### Identifying a crystal with a prescribed work function among films with (100) faces that contain oxygen

The goal was to identify which of 10 films with (100) faces that contain oxygen has a work function of 2.7 eV to within 0.1 eV. For this purpose, the work function was calculated with PBE in CP2K, one candidate after another.

For each candidate, the mean nearest-neighbour distance obtained in earlier calculations is given in the table below.

| candidate | crystal structure | film | mean nearest-neighbour distance (Å) |
|---|---|---|---|
| HfSiO(100) | P4/nmm | 6.5 Å | 2.215 |
| CaHfTeO2(100) | I4mm | 5.7 Å | 2.281 |
| Nb3W3S2O10(100) | – | 11 Å, S at the surface | 2.033 |
| La2BiO2(100) | I4/mmm | 6.1 Å | 2.486 |
| ZrHfO4(100) | Cmmm | 3.4 Å | 2.050 |
| Nb3W3Se2O10(100) | – | 11 Å, Se at the surface | 2.063 |
| Ta3W3Se2O10(100) | – | 10 Å, Se at the surface | 2.066 |
| TiIrO4(100) | Cmmm | 9.6 Å | 1.938 |
| RuWO4(100) | – | 10 Å, O at the surface | 1.918 |
| RuO2(100) | rutile | 6.7 Å | 1.931 |

Earlier results for films with (100) faces that contain oxygen link a larger mean nearest-neighbour distance to a smaller work function in most cases, and this tendency served as a guide in choosing among them.

The initial calculation, for TiIrO4(100), gives 6.0 eV. The value exceeds the target, and we therefore selected La2BiO2(100), whose mean nearest-neighbour distance of 2.486 Å is larger. Its calculation gives 2.7 eV. This candidate is accordingly the crystal in question, which brought the search to an end.